The task was to find which of 12 crystals of space group Fm-3m had a density of 6.28 g/cm³, within 0.30 g/cm³. The density was calculated with PBE in VASP for one candidate at a time. Before the search, the mean atomic mass of every candidate was already known. The values are listed here.

| candidate | mean atomic mass (u) |
|---|---|
| SrCaHf2O6 | 58.1 |
| TaRuPb2O6 | 79.2 |
| GaGe3 | 71.9 |
| Pt7Sb | 185.9 |
| Ti3Nb | 59.1 |
| Rb2HfCl6 | 62.5 |
| Rb2HfI6 | 123.4 |
| Sr2MgTeO6 | 42.3 |
| Sr2CuWS6 | 61.5 |
| TiTl2AgF6 | 67.8 |
| NaSr2LiH6 | 21.1 |
| Rb2TeCl6 | 56.8 |

For crystals of space group Fm-3m, earlier results had shown that the mean atomic mass and the density mostly rose together, with a higher mean atomic mass giving a higher density. We relied on this when choosing. First, Ti3Nb was calculated, giving a density of 5.66 g/cm³. Because the last result was too low, Rb2HfCl6, with a higher mean atomic mass of 62.5 u, was calculated next and gave 3.31 g/cm³. Against expectation from the rule of thumb, the value for Rb2HfCl6 moved away from the target, so other factors besides mean atomic mass played a part. The search was continued. Since the value was too low, the next candidate had a higher mean atomic mass. This was TaRuPb2O6, with a mean atomic mass of 79.2 u, and it gave 10.02 g/cm³. A linear estimate from the last two results placed the target near a mean atomic mass of 69.9 u. The closest remaining candidate was GaGe3 (71.9 u), which gave 6.21 g/cm³. With this result close enough to 6.28 g/cm³, the search among the crystals was complete.